**The share of As replaced by P at which Hg2GeSnAs4 (I-4) reaches a target mean nearest-neighbour distance**

The aim is to find the share of As replaced by P at which the mean nearest-neighbour distance of Hg2GeSnAs4 (I-4) reaches 2.52 Å, to within 0.01 Å. This is determined from calculations with PBEsol in VASP. Results can only be obtained for 0, 25, 50, 75 and 100 %.

Starting at 75 %, the result is 2.43 Å. Too low, but with only one point the direction is unclear. A second run at 50 % gives 2.45 Å.

The change was in the right direction but insufficient. At 0 %, further along, the result is 2.53 Å. The target is met at 0 %, where the value is 2.53 Å. The search took three runs. By interpolation, a value of exactly 2.52 Å corresponds to about 6.2 %.

The table below gives every run, in chronological order.

| share replaced (%) | mean nearest-neighbour distance (Å) |
|---|---|
| 75 | 2.43 |
| 50 | 2.45 |
| 0 | 2.53 |